The question is which of 13 crystals of space group P3m1 has a maximum zone-centre phonon frequency without LO shift of 368.13 cm⁻¹, within 10.00 cm⁻¹. The maximum zone-centre phonon frequency without LO shift is calculated with PBEsol in VASP, one candidate at a time.

For each candidate, the mean nearest-neighbour distance had already been calculated. These values are as follows.

| candidate | mean nearest-neighbour distance (Å) |
|---|---|
| Zn2TeSe | 2.4916 |
| GaAl3As4 | 2.4557 |
| AlGaBi2 | 2.7412 |
| Al4SbAs3 | 2.4875 |
| Cd2PbSeS2 | 2.6082 |
| AuSnBi | 2.7938 |
| YZnAgP2 | 2.5410 |
| Cd2TeSe | 2.6826 |
| Hg2TeSe | 2.7038 |
| HgPbSeS | 2.6539 |
| Zn2CdHgSe4 | 2.5151 |
| Ta2WCN2 | 2.1923 |
| LiCuBrF | 2.0705 |

For crystals of space group P3m1, earlier calculations indicate that the maximum zone-centre phonon frequency without LO shift is mostly lower where the mean nearest-neighbour distance is larger. The search made use of this.

1. The search begins with LiCuBrF, which gives 514.72 cm⁻¹.
2. As the value is above the target, Ta2WCN2 is chosen next for its larger mean nearest-neighbour distance of 2.1923 Å, and it gives 720.26 cm⁻¹.
3. The result for Ta2WCN2 moved away from the target, contrary to the rule of thumb, which shows that the mean nearest-neighbour distance is not the only factor. As the value is above the target, HgPbSeS is chosen next for its larger mean nearest-neighbour distance of 2.6539 Å, and it gives 198.95 cm⁻¹.
4. The straight line connecting the two most recent results reaches the target at a mean nearest-neighbour distance of about 2.5041 Å, so Zn2CdHgSe4, with 2.5151 Å, is calculated next. It gives 224.25 cm⁻¹.
5. The value being too low, the search turns to GaAl3As4, which has a smaller mean nearest-neighbour distance (2.4557 Å). Its calculated value is 373.45 cm⁻¹.

Its result meets the target of 368.13 cm⁻¹ within the tolerance, which identifies it as the crystal sought.